## A crystal with a set lattice parameter a, chosen from crystals of the CsCl type

Which of 9 crystals of the CsCl type has a lattice parameter a of 2.974 Å, within 0.020 Å? The lattice parameter a is calculated with r2SCAN+rVV10 in the unnamed plane-wave code, one candidate at a time.

Each candidate's mean atomic mass is known beforehand and is shown in the following table.

\begin{tabular}{lr}
\hline
candidate & mean atomic mass (u) \\
\hline
HfOs & 184.4 \\
YCu & 76.2 \\
AuZn & 131.2 \\
TiOs & 119.0 \\
GdRh & 130.1 \\
RuAl & 64.0 \\
RhAl & 64.9 \\
HfCo & 118.7 \\
TlI & 165.6 \\
\hline
\end{tabular}

In earlier results for crystals of the CsCl type, a larger lattice parameter a is mostly found together with a higher mean atomic mass. This helps in picking the next candidate.

The first result is that of AuZn: 3.132 Å.

This is above the target, and HfCo is chosen next for its lower mean atomic mass of 118.7 u. It yields 3.157 Å.

Contrary to the rule of thumb, HfCo lies further from the target, which shows that the mean atomic mass alone does not decide the result. The search goes on. With the value too high, a candidate with a lower mean atomic mass follows. RhAl, whose mean atomic mass is 64.9 u, gives 2.971 Å.

The crystal therefore meets the condition, and no further candidates need to be checked.